Which of 12 crystals that contain strontium has a shear modulus of 46 GPa, within 2 GPa? We calculate the shear modulus one candidate at a time with WC in SIESTA. From earlier calculations, the mean nearest-neighbour distance of each candidate is already known:

| candidate | structure | mean nearest-neighbour distance (Å) |
|---|---|---|
| BaSrTiSnO6 | F-43m | 2.1473 |
| SrLi4N2 | I4_1/amd | 2.0809 |
| SrCaPBr | P4/mmm | 2.9326 |
| SrSi2 | CdI2 type | 2.6643 |
| SrS2 | I4/mcm | 2.4503 |
| Sr2TiPbO6 | Fm-3m | 2.1422 |
| Sr2ZrPbO6 | P4/mmm | 2.2478 |
| SrCaPI | P4/mmm | 3.0621 |
| Sr2AsBr | R-3m | 3.1123 |
| Sr3PbO4 | Pm-3m | 2.5733 |
| SrPb3O4 | Pm-3m | 2.5929 |
| SrTe2 | I4/mcm | 3.0302 |

For crystals that contain strontium, earlier results show that the shear modulus is mostly lower where the mean nearest-neighbour distance is larger. We let this guide the search. Candidate one: SrSi2. Result: 35 GPa. That's too low, so next is a crystal with a smaller mean nearest-neighbour distance: Sr3PbO4, at 2.5733 Å. It gives 58 GPa. A straight line through the last two results puts the target at a mean nearest-neighbour distance of about 2.6208 Å. Of the remaining candidates, SrPb3O4 comes closest, with 2.5929 Å, and gives 46 GPa. This crystal meets the target, and the search ends after three runs.